The goal is a crystal with a density of 8.9 g/cm³, within 0.2 g/cm³, from a pool of 9 crystals of space group Amm2 that contain silver. Calculations with PBEsol, run in VASP 6.6.1, check the candidates one by one.

We already have the mean atomic mass of each crystal, as listed here.

| candidate | mean atomic mass (u) |
|---|---|
| NiCu2Ag3Pb2 | 115 |
| Ag2Bi2TeSCl4 | 94 |
| CuAg4AuSn2 | 116 |
| Zn3Ga2Ag3 | 82 |
| Ag3Ru3Mo2 | 102 |
| Ag2HgSnSe2S2 | 95 |
| In2NiCu2Ag3 | 92 |
| Cu3Ag3Sn2 | 94 |
| Ag7Au2Sn3 | 125 |

Earlier results for crystals of space group Amm2 that contain silver show that those with a higher mean atomic mass mostly have a higher density. This guides the choice of the next candidate.

1. For NiCu2Ag3Pb2, the first candidate, the result is 11.2 g/cm³.
2. The result is too high. Aiming lower, we pick a candidate with a lower mean atomic mass, namely Ag3Ru3Mo2 with 102 u, and obtain 11.4 g/cm³.
3. Here the rule of thumb fails: Ag3Ru3Mo2 takes the result away from the target. Clearly the mean atomic mass is not the whole story, and the search goes on. Since the result is too high, the search turns to Zn3Ga2Ag3, whose mean atomic mass is lower at 82 u. Its result is 8.8 g/cm³.

This crystal meets the target, and the search stops here.